### On the pressure required for a given mean nearest-neighbour distance of CaTi2GeO6 (Fm-3m)

Calculations with CHGNet 0.3.0, performed in the chgnet package, are used to determine the pressure at which CaTi2GeO6 (Fm-3m) attains a mean nearest-neighbour distance of 2.087 Å, to within 0.002 Å. The set of settings at which calculations were possible is limited to 0, 3, 6 and 9 GPa.

The search begins at 6 GPa, where the value obtained is 2.077 Å. Given that the present result is too low, and given that pressure usually brings the atoms closer together, the appropriate next setting is 3 GPa. It gives 2.086 Å. Since this agrees with the target of 2.087 Å to within the tolerance, the search concludes after two runs.